**Finding the biaxial strain in the (001) plane that gives Cr4Al3 (I4/mmm) the wanted maximum instantaneous d-shell moment**

At what biaxial strain in the (001) plane does Cr4Al3 (I4/mmm) reach a maximum instantaneous d-shell moment of 2.20 μB, within 0.01 μB? To find out, I run calculations with PBEsol+DMFT in w2dynamics. The crystal structures had been relaxed with r2SCAN before these calculations. The DMFT results are for the paramagnetic state at 600 K. The setup allows runs at -1.6, -0.8, 0, +0.8 and +1.6 %, with no settings in between or beyond these.

Starting at 0 %, the calculation gives 2.15 μB. The result lies below the target, and the direction is not yet known. A run at +0.8 % gives 2.17 μB. Linearly, the last two runs point to about +2.00 %. The run at +1.6 %, as close as the settings allow, gives 2.20 μB. The result is within the tolerance, so no further runs are needed. The search took three runs in total.